Using GPAW with PBE+D3(BJ), a series of runs for Sb2Te3 (R-3m) was made to locate the pressure that gives a mean nearest-neighbour distance of 2.9928 Å to within 0.0030 Å. At 0, 1.5, 3 and 6 GPa, and at no other setting, runs could be performed.

The search begins at 0 GPa, where the result is 3.0288 Å. So far the result is too high, and pressure usually brings the atoms closer together. The search therefore moves to 1.5 GPa, where the value is 3.0100 Å.

The linear estimate based on the last two runs is about 2.9 GPa. Running at the nearest available setting, 3 GPa, yields 2.9929 Å. This lies within the tolerance, so the search ends here.